### Finding a crystal with a wanted surface energy among films that contain strontium

This part looks for a crystal among 14 films that contain strontium whose surface energy is 0.302 J/m², with a tolerance of 0.040 J/m². Candidates are calculated one after the other with MACE-MPA-0, using MACE.

The following table shows the mean nearest-neighbour distance of the candidates, which is known from earlier calculations.

<table>
<tr><th>candidate</th><th>crystal structure</th><th>film</th><th>mean nearest-neighbour distance (Å)</th></tr>
<tr><td>SrCu2Sb2(100)</td><td>P4/nmm</td><td>9.0 Å</td><td>2.739</td></tr>
<tr><td>Ba2Sr7(10-11)</td><td>P-3m1</td><td>10.5 Å</td><td>4.113</td></tr>
<tr><td>SrCo2P2(101)</td><td>I4/mmm</td><td>3.5 Å</td><td>2.358</td></tr>
<tr><td>SrSnS3(010)</td><td>Pnma</td><td>7.7 Å</td><td>2.524</td></tr>
<tr><td>SrZrO3(001)</td><td>Pnma</td><td>8.6 Å</td><td>2.146</td></tr>
<tr><td>SrLi4N2(110)</td><td>I4_1/amd</td><td>6.7 Å</td><td>1.995</td></tr>
<tr><td>SrS3(010)</td><td>Aea2</td><td>12.1 Å</td><td>2.312</td></tr>
<tr><td>Sr2ZrHfO6(100)</td><td>I4/m</td><td>5.7 Å</td><td>2.101</td></tr>
<tr><td>NaSrAs(10-10)</td><td>P-62m</td><td>13.5 Å</td><td>3.033</td></tr>
<tr><td>SrSnO3(001)</td><td>Pnma</td><td>11.4 Å</td><td>2.147</td></tr>
<tr><td>SrPd2BiP(110)</td><td>I4mm</td><td>4.4 Å</td><td>2.575</td></tr>
<tr><td>Sr2TiSnO6(100)</td><td>I4/m</td><td>11.2 Å</td><td>2.066</td></tr>
<tr><td>SrAl2Si2(11-20)</td><td>P-3m1</td><td>4.2 Å</td><td>2.611</td></tr>
<tr><td>SrZrTiPbO6(100)</td><td>I-4</td><td>5.7 Å</td><td>2.009</td></tr>
</table>

For films that contain strontium, previous calculations suggest that a larger mean nearest-neighbour distance usually goes together with a smaller value of the surface energy. The search made use of this trend. Sr2TiSnO6(100) is calculated first, with a result of 0.987 J/m². The result lies above the target, so NaSrAs(10-10) is tried next, as its mean nearest-neighbour distance is larger (3.033 Å). It gives 0.652 J/m². A straight line through the two latest results points to a mean nearest-neighbour distance near 4.043 Å. The remaining candidate closest to this is Ba2Sr7(10-11) (4.113 Å). The calculation yields 0.293 J/m². With this value inside the tolerance, this crystal is the one that was looked for.